Target: Fermi velocity of 7.56 ×10⁵ m/s for TiRu (CsCl type), within 0.01 ×10⁵ m/s. Setting to vary: pressure. Calculations with r2SCAN in the unnamed code. We can compute at 0, 1.5, 3 and 4.5 GPa and at no other settings.

Initial setting 0 GPa. Got 7.50 ×10⁵ m/s.

The value from the first run was too low. That run was already at an end of the available settings. So the search moves to the one side left. Next is 1.5 GPa, with 7.55 ×10⁵ m/s.

The result is within the tolerance. The search is finished after two runs.